The task is to set the pressure so that the minimum direct gap of AlB3N4 (Pmm2) is 2.75 eV, give or take 0.01 eV. We use PBE+D3(BJ) calculations in VASP. The runs are limited to 0, 1, 2, 3 and 4 GPa.

At 0 GPa, the first run gives 2.81 eV. The search started at one end of the range, and the result was too high. That leaves only the settings on one side. I chose 2 GPa for the next run. The result was 2.70 eV. A linear estimate from the last two runs gives about 1.1 GPa. The closest setting we have is 1 GPa. The run there gives 2.75 eV. This is within the tolerance, and the search is finished.